The aim is to find, among 12 crystals that contain cobalt, one with a Debye temperature of 315.4 K (tolerance 6.0 K). Each candidate is calculated in turn with SevenNet-0 in SevenNet 0.13.0.

Earlier calculations give the following volumes per atom for the candidates:

| candidate | structure | volume per atom (Å³) |
|---|---|---|
| Co4NiGe | P-6m2 | 11.287 |
| Co3Cu3Sn2 | Pmm2 | 13.504 |
| LiGa2Co | Heusler | 12.735 |
| VMnAlCo | F-43m | 12.162 |
| CoPdPt6Si8 | Pm | 14.887 |
| Ti3Co2PdGe3 | Amm2 | 14.433 |
| MgCd2CoO4 | P3m1 | 14.550 |
| Co2NiRuSi8 | R3m | 13.548 |
| Co2NiPd | Pmmm | 12.150 |
| Ti3Co3Si2Ge | P-6 | 13.220 |
| CoCu5S8 | R-3m | 16.383 |
| TiCoRhRu | Pmmm | 13.492 |

Among crystals that contain cobalt, a larger volume per atom has mostly gone with a lower Debye temperature in earlier results, so the search uses that.

1. First candidate: CoCu5S8, with a Debye temperature of 282.2 K.
2. Below target, so the next candidate has a smaller volume per atom: CoPdPt6Si8 at 14.887 Å³. It gives 236.6 K.
3. The rule of thumb fails for CoPdPt6Si8: its result is further from the target, so volume per atom is not all that counts. Since the value is too low, a smaller volume per atom is needed. Ti3Co3Si2Ge, with 13.220 Å³, gives 405.4 K.
4. A linear estimate through the last two runs gives about 14.109 Å³ in volume per atom. The closest candidate not yet run is Ti3Co2PdGe3, at 14.433 Å³. It gives 316.1 K.

This crystal meets the target within the tolerance. Total: four runs.